Which thickness of a film with (110) faces gives CuInS2 (I-42d) a band gap of 1.227 eV, within 0.040 eV? Runs with r2SCAN in VASP settle this. We may carry out runs at 3.9, 5.8, 7.8 and 9.7 Å and at no intermediate or additional settings.

Run 1 at 9.7 Å: 0.914 eV.
Since the first run was already at an end of the range and came out too low, all remaining settings lie on one side. 7.8 Å is next and gives 0.973 eV.
Not far enough yet. Going on to 5.8 Å gives 1.212 eV.
That lies within the tolerance, and the search is complete after three runs.